The aim is to find the pressure at which Rh (fcc) has a mean nearest-neighbour distance of 2.6325 Å (tolerance 0.0020 Å). Calculations were run with LDA in VASP. The available settings are limited to 0, 4, 8 and 12 GPa.

The first run, at 4 GPa, gives 2.6439 Å. It is known that pressure usually brings the atoms closer together. As the value at this point was too high, 12 GPa was chosen next and returned 2.6243 Å. On a straight-line estimate the target falls at about 8.7 GPa, so the next run is at the nearest setting, 8 GPa. It gives 2.6338 Å. As this is close enough to the target of 2.6325 Å, no further runs were needed.